**Which of the crystals that contain oxygen meets a set band gap**

Which of 13 crystals that contain oxygen has a band gap of 4.966 eV, within 0.200 eV? To answer this, PBE0 calculations in VASP were run for one candidate at a time. Before these calculations, the structures were relaxed with HSE06. The mean atomic mass of each candidate was already known and is listed below.

| candidate | mean atomic mass (u) |
|---|---|
| Hf2SiGeO8 (I-4m2) | 48.81 |
| SiGeSn2O8 (I-4m2) | 38.84 |
| Mg2GeSnO6 (C2/m) | 33.59 |
| ZrSiGeSnO8 (I-4m2) | 36.55 |
| SrSnO3 (I4/mcm) | 50.87 |
| SiO2 (I4_1/amd) | 20.03 |
| Ca2MgO3 (P-3m1) | 25.41 |
| LaLu3Y2O9 (Cm) | 65.71 |
| Ba2MgO3 (P-3m1) | 57.83 |
| MgZn2O3 (P-3m1) | 33.84 |
| Ag2MoO4 (spinel) | 53.67 |
| Na2InH4ClO4 (P4/nmm) | 22.02 |
| SiO2 (rutile) | 20.03 |

Among crystals that contain oxygen, a higher mean atomic mass had mostly gone with a smaller band gap in earlier results. The search used this as a guide, within crystals that contain oxygen only.

For SiGeSn2O8, the first candidate, the result was 4.405 eV. Below target, so the search moved to a lower mean atomic mass: MgZn2O3 (33.84 u) gave 4.383 eV. For MgZn2O3, the value went the wrong way despite the rule of thumb. The mean atomic mass alone did not decide the outcome, and the search went on. Since the value fell short of the target, Ca2MgO3 was chosen for its lower mean atomic mass of 25.41 u. Its result was 6.471 eV. From the last two points, a straight line gave about 31.49 u for the mean atomic mass at the target. Mg2GeSnO6, with 33.59 u, was nearest among those left and gave 4.977 eV. This crystal met the target, so the search stopped here.